# Crystals of four elements: locating a crystal with a chosen mean nearest-neighbour distance

The goal is a mean nearest-neighbour distance of 2.4715 Å, within 0.0200 Å. We test 11 crystals of four elements one by one, using r2SCAN+rVV10 in the unnamed code. The mean atomic mass is known for every candidate. It is listed below.

| candidate | structure | mean atomic mass (u) |
|---|---|---|
| Sc2PBrCl2 | P2/m | 45 |
| YBiSeO2 | Cmcm | 82 |
| MgTiGe2O5 | P3m1 | 33 |
| Pt4SeS3O4 | P3m1 | 85 |
| MgHfAl2O6 | P4/mmm | 35 |
| MnFe3Ni2Pt2 | Pmmm | 91 |
| RbVCrO6 | Imma | 32 |
| AlCu2AgTe4 | I-42m | 97 |
| HfTiPb2O6 | P4/mmm | 74 |
| Zn2AlInO5 | P6_3/mmc | 39 |
| Y2SiSnO7 | Cm | 40 |

Among crystals of four elements, those with a higher mean atomic mass mostly have a larger mean nearest-neighbour distance, according to earlier results. The search uses this trend.

We start with RbVCrO6. It gives 1.9399 Å. Below the target, the search moves to a higher mean atomic mass and takes YBiSeO2 (82 u). This gives 2.4593 Å. The result is close enough to 2.4715 Å, so this is the crystal looked for.